Calculations with PET-OMat-S in UPET 0.3.1 were run one candidate at a time to find which of 8 crystals that contain cadmium gives a shear modulus of 13.4 GPa within 0.6 GPa. The volume per atom of each candidate was already known from earlier calculations and is listed below.

```
candidate,volume per atom (Å³)
Mg4ZnCdAs4 (P-4m2),21.118
Cd2Ni6HgPb3 (P-6m2),18.178
MnCdTe2 (P-3m1),26.779
ZnCd7Te4Se2S2 (Pm),31.156
Zn3Cd3TeSe3S2 (P31m),26.384
Cd2Sn2AsP3 (C2),27.009
CdTe (R3m),36.376
CdZnS2 (P-4m2),23.020
```

The choice was guided by earlier results for crystals that contain cadmium, among which a larger volume per atom mostly went with a lower shear modulus.

The search started with Cd2Ni6HgPb3, which gave 39.0 GPa.

With the result too high, the search moved to a larger volume per atom: ZnCd7Te4Se2S2 (31.156 Å³), which gave 15.3 GPa.

Since the value exceeded the target, CdTe was chosen for its larger volume per atom of 36.376 Å³. The result was 13.0 GPa.

The requirement was met, and no further crystals were examined.